Using PBE in SIESTA, we look for the biaxial strain in the (100) plane at which Fe4Ni (C2/m) reaches a net spin moment per atom of 2.203 μB, allowing a deviation of 0.008 μB. Runs exist for -1.5, 0, +1.5 and +3 % and for no other settings, so the question has to be answered on this grid.

The first run, at 0 %, gives 2.182 μB.

That is too low, and a single run does not show which way to move, so a second run follows at +1.5 %. It gives 2.221 μB.

No setting meets the tolerance. The target of 2.203 μB falls between the results for the neighbouring settings 0 % and +1.5 %, and there is no setting between these two to try. Of the two, +1.5 % comes closer, giving 2.221 μB. Interpolating linearly, we would expect the target near +0.8 %.